**Finding the share of As replaced by Bi that gives InAs (zinc blende) a chosen shear modulus**

At which share of As replaced by Bi does the shear modulus of InAs (zinc blende) reach 17.95 GPa, within 0.60 GPa? We answer this with PBEsol calculations in the unnamed code. We can run the calculation only at 0, 25, 50, 75 and 100 %.

We begin at 0 % and obtain 26.44 GPa. An extreme setting starts the search, and its result exceeds the target. This leaves candidates on one side only. Among them, 25 % comes next and gives 22.04 GPa. A straight line through the two latest runs meets the target near 48 %. The closest setting on offer is 50 %. It returns 18.02 GPa. This lies within the tolerance, and the search ends after three runs.